The task is to find the pressure at which Ti3AlN (Pm-3m) has a lattice parameter a of 4.064 Å, allowing a deviation of 0.002 Å. To do so, we perform calculations with PBEsol in VASP 6.6.1. Only the settings 0, 1.5, 3 and 6 GPa are available for the calculations.

The first run, at 0 GPa, gives 4.087 Å. The value so far is too high. We know that pressure usually shortens the lattice parameters, so the next setting to try is 3 GPa. It gives 4.064 Å. This is within the tolerance of the target, so the search ends here after two runs.